### Target band gap among crystals that contain aluminium

The search covers 12 crystals that contain aluminium, with a target band gap of 1.08 eV and a tolerance of 0.06 eV. The band gap of one candidate at a time is calculated with r2SCAN in VASP. The geometries used here had been relaxed with PBE. The candidates and their known mean atomic mass are as follows.

```
candidate     structure  mean atomic mass (u)
Al3In3Co2Au2         Pm                    94
YSc3Al2N6            Cm                    30
ScAlGaBP4            P1                    35
AlRu2W           P4/mmm                   103
Al2Ga2InAs5          Cm                    68
Al2Ga2BP5           R3m                    36
Al2GaIn2N5          R3m                    42
Al2InBN4           P3m1                    29
La2AlGaO6           R-3                    47
AlGa3Sb3P            Cm                    79
AlGa4As5            R3m                    68
Zr6AlSiC4         P-6m2                    54
```

The choice of candidates follows a trend seen in earlier results for crystals that contain aluminium, where a higher mean atomic mass mostly goes with a smaller band gap.

1. For Al2Ga2BP5, the first candidate, the band gap comes out as 1.00 eV.
2. With the result too low, the search turns to a lower mean atomic mass. ScAlGaBP4, with 35 u, gives 1.09 eV.

This crystal therefore meets the criterion, and the search stops after two runs.